**Finding the biaxial strain in the (001) plane at which Mn3Co3Pt2 (P4mm) reaches a target strain normal to the plane**

The question addressed here is which biaxial strain in the (001) plane brings the strain normal to the plane of Mn3Co3Pt2 (P4mm) to 1.2 %, to within 0.2 %, and it is answered by a series of PBE calculations with Quantum ESPRESSO 7.5. Runs are available at -2, -1, +1 and +2 % and at no other setting.

Starting at +2 %, we obtain −2.7 %. As the current result is too low and a crystal that is stretched in a plane usually gets thinner across it, the search continues on the side this indicates, with +1 %. That run gives −1.3 %. Fitting a straight line to the last two results suggests a setting of about −0.8 %. The run at −1 %, which is closest to this estimate, gives 1.2 %. With this value inside the tolerance, the search is complete after three runs.

The runs described above are listed in the table below in the order in which they were carried out.

| strain (%) | normal strain (%) |
|---|---|
| 2 | −2.7 |
| 1 | −1.3 |
| −1 | 1.2 |